# Candidates among crystals that contain lithium with a prescribed minimum direct gap

Which of 10 crystals that contain lithium has a minimum direct gap of 0.84 eV, within 0.20 eV? The minimum direct gap is calculated for one candidate at a time, with r2SCAN in VASP. The geometries were taken from an earlier relaxation with LDA.

The following table gives the known mean atomic mass of each candidate.

| candidate | structure | mean atomic mass (u) |
|---|---|---|
| Li2TeO3 | Cc | 32 |
| Li2SeO3 | Cc | 23 |
| LiYS2O8 | Amm2 | 24 |
| Li2SO3 | Cc | 16 |
| LiBiO3 | R-3c | 53 |
| Li2HfO3 | C2/m | 40 |
| Li2TaSbO6 | R3 | 41 |
| LiZnSb | P6_3mc | 65 |
| Li3Zn2SbO6 | C2/m | 31 |
| Li2LuCl5 | I4/m | 46 |

A trend known from earlier results for crystals that contain lithium was used: a higher mean atomic mass mostly goes with a smaller minimum direct gap.

The search begins with Li2TaSbO6, which gives 4.21 eV.

The last value lies above the target. Moving to a higher mean atomic mass, LiBiO3 (53 u) is calculated, and 1.17 eV is obtained.

Since the value is too high, a candidate with a higher mean atomic mass is chosen. LiZnSb (65 u) gives 0.90 eV.

The target 0.84 eV is thereby met, so this crystal was taken as the one looked for.